### Selecting from crystals that contain gallium by minimum direct gap

This search aimed to find, among 11 crystals that contain gallium, one whose minimum direct gap came within 0.1 eV of 2.1 eV. Each candidate was calculated in turn with rSCAN using GPAW. The crystal structures had been relaxed with PBE before these calculations were made. The table below gives the mean atomic mass of every candidate, which was known beforehand.

| candidate | mean atomic mass (u) |
|---|---|
| GaInB2N4 (P-42m) | 33 |
| GaAlN2 (P-4m2) | 31 |
| GaInN2 (R-3m) | 53 |
| GaInTeSe (C2) | 98 |
| Al5GaP6 (Cm) | 33 |
| GaTlTeSe (C2) | 120 |
| AlGaCu2Se4 (I-4) | 67 |
| GaInP2 (P3m1) | 62 |
| Al3Ga2BN6 (P3m1) | 26 |
| GaInCu2S4 (I-4) | 55 |
| Ga3In2As2P3 (Cm) | 68 |

For crystals that contain gallium, a higher mean atomic mass had mostly coincided with a smaller minimum direct gap in earlier results, so candidates were selected with this in mind.

The first candidate was GaTlTeSe, whose minimum direct gap came out as 0.7 eV.

This was too low, so a crystal with a lower mean atomic mass was tried next: Ga3In2As2P3, with a mean atomic mass of 68 u. It gave 0.9 eV.

The value fell short of the target, and GaInB2N4, whose mean atomic mass of 33 u was lower, was calculated next. It gave 2.2 eV.

It was thus the crystal the search had aimed at, and no further candidates were examined.